For PdSb (NiAs type), the pressure was sought at which the lattice parameter a equalled 4.063 Å to within 0.002 Å. The runs used PBEsol in VASP. The workflow allowed runs at 0, 1, 2 and 4 GPa and at no other settings.

The first run, at 0 GPa, gave 4.084 Å. At this point the result was too high. It is known that pressure usually shortens the lattice parameters. The search therefore moved to 1 GPa, which gave 4.073 Å. Following a straight line through the last two points, the target was expected at about 1.9 GPa. The next run, at 2 GPa, gave 4.063 Å. This was within the tolerance of the target, and the search ended after three runs.